The task was to find the pressure that brought the lattice parameter c of GePb4C3 (P-4m2) to 11.61 Å, within 0.02 Å. Calculations were done with PBEsol in VASP. The search was limited to the settings for which runs were possible, namely 0, 2, 4 and 6 GPa.

A first run at 0 GPa gave 11.67 Å.

The value was too high. Since pressure usually shortens the lattice parameters, the next run used 4 GPa, which gave 11.48 Å.

A linear estimate from the last two runs put the target near 1.3 GPa, so we ran at 2 GPa, the closest setting available. It gave 11.57 Å.

No setting met the tolerance. The target of 11.61 Å lay between the results for 0 GPa and 2 GPa, which are neighbouring settings, but neither was close enough. The closest was 2 GPa, at 11.57 Å, and a straight line between the two results reached the target at about 1.2 GPa.